Wanted is the share of Ga replaced by Al at which the formation energy of Ga3In2SbAs4 (Cm) comes to −0.217 eV/atom, give or take 0.003 eV/atom. The answer comes from calculations with PET-OMAD-S in UPET. Runs are possible only at 0, 33.3, 66.7 and 100 %.

The search starts at 33.3 %. The result is −0.236 eV/atom. This is below the target. To learn which way to go, a second run is made at 100 %. It gives −0.273 eV/atom. This moved the result away from the target. The next run goes the other way, to 0 %, and gives −0.217 eV/atom. This matches the target of −0.217 eV/atom within the tolerance. The search stops here.